Here's a search for the biaxial strain in the (0001) plane at which MgZnO2 (R3m) has a mean nearest-neighbour distance of 1.9595 Å (tolerance 0.0010 Å). All runs are LDA, done in CP2K. The calculations can only be done at -2, -1, 0, +1 and +2 %. Any answer has to come from that set.

First run: -1 %, giving 1.9491 Å. The value so far is too low. Since stretching a crystal usually moves its atoms apart, the next setting to try is +1 %, which gave 1.9635 Å. Drawing a straight line through the last two results puts the target at roughly +0.4 %. The closest available setting, 0 %, gives 1.9565 Å. No setting hits the target here. 0 % and +1 % are neighbours, and 1.9595 Å lies between their results, but neither lands within the tolerance. The closest is 0 %, with 1.9565 Å. A straight line between the two results reaches 1.9595 Å at about +0.4 %.